**Biaxial strain in the (001) plane and the in-plane stress of WMo3Te5S3 (Pm)**

The aim was to find the biaxial strain in the (001) plane at which the in-plane stress of WMo3Te5S3 (Pm) reached 2.84 GPa, within 0.30 GPa. Each run was a rev-vdW-DF2 calculation in VASP. Runs were possible only at -1.6, -0.8, +0.8 and +1.6 %.

The first calculation was done at -1.6 % and gave -3.06 GPa. The last value was too low. The next setting, +0.8 %, was taken from the side indicated by the fact that more stretching needs more tensile stress, and the run gave 1.40 GPa. From the last two runs, a linear estimate placed the target near +1.57 %. The closest setting that could be used was +1.6 %, where the value was 2.72 GPa. The result matched the target of 2.84 GPa within the tolerance, and no further runs were made.